## Finding a target band gap among films that contain gallium

Which of 10 films that contain gallium has a band gap of 1.38 eV, within 0.08 eV? We calculate the band gap for one candidate at a time with r2SCAN+D3(BJ) in the unnamed plane-wave code. For each candidate, earlier calculations supply the mean nearest-neighbour distance, shown in the table that follows.

| candidate | crystal structure | film | mean nearest-neighbour distance (Å) |
|---|---|---|---|
| GaAlN2(100) | P-4m2 | 14.1 Å | 1.880 |
| Ga2SiGeO7(010) | Cm | 12.2 Å | 1.722 |
| GaN(110) | – | 10 Å, Ga at the surface | 1.901 |
| ScGa2N3(110) | – | 10 Å, Sc at the surface | 1.950 |
| GaInP2(11-20) | P3m1 | 4.0 Å | 2.338 |
| Ga2InN3(110) | – | 10 Å, In at the surface | 1.957 |
| YGaIn2N4(010) | Cm | 7.1 Å | 2.011 |
| AlGaInAs3(010) | Imm2 | 6.2 Å | 2.483 |
| Al2GaAsP2(010) | Imm2 | 3.9 Å | 2.303 |
| GaIn2AsP2(010) | Cc | 12.3 Å | 2.426 |

The choice follows a trend in earlier results for films that contain gallium: where the mean nearest-neighbour distance is larger, the band gap is mostly smaller.

The first candidate is GaAlN2(100), with a band gap of 2.59 eV. This is too high, so the next candidate has a larger mean nearest-neighbour distance: Al2GaAsP2(010), at 2.303 Å. It gives 2.32 eV. To bring the result down toward the target, we choose a larger mean nearest-neighbour distance: AlGaInAs3(010) with 2.483 Å, giving 0.50 eV. From a straight line through the two latest points, the target lies at a mean nearest-neighbour distance of about 2.396 Å. Among the rest, GaIn2AsP2(010) with 2.426 Å is closest. It returns 1.35 eV. That identifies the crystal in question, which ends the search after four runs.